Which share of Al replaced by B brings the shear modulus of AlN (wurtzite) to 133 GPa, within 6 GPa? The answer is sought with PBEsol in VASP 6.6.1. Calculations are available only at the following settings: 0, 16.7, 66.7, 83.3 and 100 %.

A first calculation at 83.3 % yields 276 GPa.

The result exceeds the target. A second run at 66.7 %, needed to find the direction, yields 218 GPa.

Moving further in the same direction, to 16.7 %, gives 134 GPa.

The result is close enough to the target of 133 GPa, and the search stops here.